At which share of Si replaced by Ge does the bulk modulus of Si (diamond) reach 76 GPa, within 1 GPa? Calculations with PBEsol in GPAW answer this. Only the settings 0, 25, 50, 75 and 100 % are available for runs.

The first run, at 100 %, gives 69 GPa. The value from the first run, made at an end of the range, is too low. The settings left all lie on one side. The next run uses 50 % and yields 82 GPa. Drawing a straight line through the last two runs puts the target at about 73 %. The run at 75 %, nearest to it, gives 76 GPa. The tolerance is met, which completes the search after three runs.